Among 11 crystals that contain cadmium, I want the one whose effective electron mass comes to 0.057 mₑ within 0.010 mₑ. The effective electron mass is calculated with PBEsol in GPAW, candidate by candidate. Structure relaxation was done earlier, with r2SCAN. From earlier calculations I already have the minimum direct gap of each candidate:

| candidate | minimum direct gap (eV) |
|---|---|
| ZnCd3S4 (Pm) | 1.13 |
| ZnCd3Te4 (Pm) | 0.64 |
| Cd2PbSe3 (P3m1) | 0.91 |
| CaMg2CdSe4 (Cm) | 1.84 |
| BeCd2SeS2 (P3m1) | 0.81 |
| ZnCdSeS (Pm) | 0.81 |
| BeCd2Se3 (P3m1) | 0.79 |
| MgCdW2O8 (P2) | 2.94 |
| CdPbSe2 (P3m1) | 1.52 |
| ZnCd3Se4 (Pm) | 0.55 |
| MgCd3Te2Se2 (P3m1) | 0.43 |

I go by a trend from earlier results for crystals that contain cadmium: the ones with a larger minimum direct gap mostly also have a larger effective electron mass.

Run 1 is BeCd2Se3, giving 0.096 mₑ. Too high. I switch to a smaller minimum direct gap, choosing ZnCd3Te4 at 0.64 eV: 0.061 mₑ. That is the one. I stop here.